Of 9 crystals that contain barium, the one whose formation energy equals -3.390 eV/atom to within 0.100 eV/atom is to be identified. Calculations are done singly, with r2SCAN using the unnamed code.

From previous calculations, the following values of the mean nearest-neighbour distance are known for the candidates.

\begin{tabular}{lrr}
\hline
candidate & structure & mean nearest-neighbour distance (Å) \\
\hline
Ba2LiRuO6 & Fm-3m & 2.1042 \\
BaSrZn2O4 & Amm2 & 2.1452 \\
Ba2Sc3GaO8 & P3 & 2.0361 \\
BaRu2As2 & I4/mmm & 2.6310 \\
Ba2VInO6 & P4/mmm & 2.1320 \\
Ba4CaO5 & I4/m & 2.5668 \\
BaCu2As2 & I4/mmm & 2.6405 \\
Ba10Al10InSn & Pmm2 & 3.1850 \\
BaAl2O4 & P6\_322 & 1.9098 \\
\hline
\end{tabular}

For crystals that contain barium, previous results indicate that the formation energy is mostly higher when the mean nearest-neighbour distance is larger. This is used to order the candidates.

Starting with Ba2VInO6, the result was -2.610 eV/atom.

As the value is too high, the search moved to a smaller mean nearest-neighbour distance, choosing BaAl2O4 (1.9098 Å). The calculation gave -3.325 eV/atom.

This identifies the crystal in question, and no further candidates were examined.